The question was at which strain along [100] under uniaxial stress the band gap of Si2GeO6 (C2) would reach 4.612 eV, within 0.005 eV, and we answered it with PBE calculations in VASP 6.6.1. Only the settings -2.4, -1.2, 0, +1.2 and +2.4 % are admissible for the calculations.

Our first try was at -1.2 %, which came out at 4.588 eV. Since the result was too low and one run said nothing about the direction, the next run went at 0 %. It came out at 4.564 eV.

We drew a straight line through the last two points, which hit the target near -2.4 %. We ran at -2.4 %, the closest setting we had, and got 4.610 eV. This was close enough to 4.612 eV, so no further runs were needed.

All of the runs from above are collected in the table below, first to last.

\begin{tabular}{lr}
\hline
strain (\%) & band gap (eV) \\
\hline
-1.2 & 4.588 \\
0 & 4.564 \\
-2.4 & 4.610 \\
\hline
\end{tabular}